Aim of this series: pick out, from 12 crystals that contain selenium, a crystal with a minimum direct gap of 0.621 eV within 0.060 eV, calculating one candidate at a time with HSE06 in the unnamed plane-wave code. The calculations started from structures already relaxed with r2SCAN+rVV10. Candidates, with their mean atomic mass already known:

\begin{tabular}{lrr}
\hline
candidate & structure & mean atomic mass (u) \\
\hline
ZnSnSe2 & P-6m2 & 85.51 \\
BiSb3Te2Se4 & Cm & 114.53 \\
MoSe2 & R3m & 84.63 \\
Ag2WSe4 & I-42m & 102.21 \\
Sb2Se3 & Pnma & 96.09 \\
WSe2 & P6\_3/mmc & 113.93 \\
Ga2Se3 & Pnma & 75.27 \\
As2Te2Se & R-3m & 96.80 \\
W4Te3Se3S2 & P3m1 & 118.27 \\
Sc3BiTe2Se4 & Cm & 91.49 \\
In8TeSe6S & P3m1 & 97.00 \\
Sb2TeSe2 & R3m & 105.81 \\
\hline
\end{tabular}

Guide for the choice: in earlier results for crystals that contain selenium, those with a higher mean atomic mass mostly had a smaller minimum direct gap.

1. Run 1 was on As2Te2Se. The minimum direct gap came to 0.871 eV.
2. Too high, so a crystal with a higher mean atomic mass was taken next: Ag2WSe4 (mean atomic mass 102.21 u). It gave 2.011 eV.
3. Contrary to the guide, Ag2WSe4 gave a result further from the target, which showed that the mean atomic mass was not all that counted. Search continued. Result too high. Moved to a higher mean atomic mass with W4Te3Se3S2 (118.27 u): 0.277 eV.
4. Fitting a straight line to the last two results pointed to a mean atomic mass of about 115.08 u. Next was BiSb3Te2Se4, with 114.53 u, the nearest available. Result: 0.594 eV.

That matched the target of 0.621 eV within the tolerance, and the search among crystals stopped here.